Here's a search for the share of Li replaced by Na at which Li8HfO6 (R-3) has a bulk modulus of 62.57 GPa (tolerance 0.40 GPa). All runs are SevenNet-0, done in SevenNet 0.13.0. The calculations can only be done at 12.5, 62.5, 75 and 100 %. Any answer has to come from that set.

The first run, at 62.5 %, gives 63.62 GPa.

The value is above the target, but a single run doesn't show the direction. A second run at 75 % gives 61.46 GPa.

No setting hits the target here. 62.5 % and 75 % are neighbours, and 62.57 GPa lies between their results, but neither lands within the tolerance. The closest is 62.5 %, with 63.62 GPa. A straight line between the two results reaches 62.57 GPa at about 69 %.